What biaxial strain in the (001) plane gives CuAgS2 (P2_1/c) the wanted volume per atom

I search for the biaxial strain in the (001) plane that gives CuAgS2 (P2_1/c) a volume per atom of 19.724 Å³ (tolerance 0.020 Å³), calculating with PBE in VASP 6.6.1. Runs are possible at -0.75, 0, +0.75 and +1.5 % only, so I have to work with those points.

At +0.75 % the first run gives 19.853 Å³. The last result is too high, and stretching a crystal usually gives it more volume. I therefore chose 0 % as the next setting. Result: 19.719 Å³. This is close enough to 19.724 Å³, and the search ends. From interpolation between the runs, 19.724 Å³ itself would fall at about +0.028 %.